The minimum direct gap of Mg4SiGeO8 (P3m1) as a function of strain along [0001] under uniaxial stress, with a search for a target value

For Mg4SiGeO8 (P3m1), I want the strain along [0001] under uniaxial stress that puts the minimum direct gap at 3.797 eV, within 0.010 eV. The runs use PBEsol in VASP 6.6.1. I could only run the calculations at -1.6, -0.8, 0, +0.8 and +1.6 %.

The first run, at −0.8 %, gives 3.959 eV.

The result lies above the target, but the direction is not yet clear from one run, so I try +0.8 %. That gives 3.851 eV.

A straight line through the last two runs reaches the target at about +1.60 %. The nearest available setting is +1.6 %, which gives 3.790 eV.

This is within the tolerance, so I stopped after three runs.

The table below lists all runs described above, in the order I made them.

```
strain (%)  minimum direct gap (eV)
−0.8                          3.959
0.8                           3.851
1.6                           3.790
```